**Crystals that contain sulfur: selection by band gap**

Among 9 crystals that contain sulfur, a crystal is sought whose band gap is 3.21 eV, within 0.08 eV. Each candidate is calculated in turn with r2SCAN+D3(BJ), using GPAW. Structural relaxation had been carried out earlier with PBE+D3(BJ), not with the method of these calculations.

Each candidate's mean atomic mass is known beforehand and given in the table.

| candidate | structure | mean atomic mass (u) |
|---|---|---|
| SiS2 | I-42d | 31 |
| InPTe2S2 | C2 | 78 |
| Ga8Te4SeS3 | P3m1 | 78 |
| GeS2 | Ibam | 46 |
| Cu2TeSe2S2 | Fmm2 | 68 |
| AuSbS2 | P4mm | 96 |
| Ga3In9TeSe9S2 | P31m | 89 |
| SiSeS | P3m1 | 46 |
| Ga2TeS | P-6m2 | 75 |

For crystals that contain sulfur, previous results indicate that the band gap is mostly smaller where the mean atomic mass is higher. Candidates are chosen accordingly.

Starting with AuSbS2, the result is 0.00 eV. This is too low, so a crystal with a lower mean atomic mass is taken next: SiS2, whose mean atomic mass is 31 u. It gives 3.21 eV. This crystal fulfils the requirement. No further candidates are examined.